A search among crystals of space group R-3m for a wanted bulk modulus

The task is to find, among 9 crystals of space group R-3m, one whose bulk modulus equals 52.95 GPa within 7.00 GPa. Calculations with MACE-MPA-0 in MACE 0.3.16 are done one candidate at a time.

We begin with known results. Earlier calculations provide the volume per atom of each candidate, as listed below.

| candidate | volume per atom (Å³) |
|---|---|
| Mg5TeS4 | 19.32 |
| LiInS2 | 19.02 |
| Li2ScTaIr4 | 14.72 |
| Pb7Se5S2 | 29.36 |
| Ti2Co3Ir3 | 13.35 |
| KBiO2 | 18.22 |
| CaSnSe2 | 27.88 |
| CoPdIr2Si8 | 15.13 |
| IrMo | 15.01 |

The choice is guided by a trend. For crystals of space group R-3m, those with a larger volume per atom mostly show a lower bulk modulus.

We begin with Li2ScTaIr4. The result is 178.79 GPa. The result lies above the target. We therefore turn to a crystal with a larger volume per atom: Mg5TeS4, at 19.32 Å³. Its value is 64.65 GPa. This is too high. The next candidate should have a larger volume per atom. We take CaSnSe2, with a volume per atom of 27.88 Å³. It gives 48.81 GPa. This is the crystal we were looking for.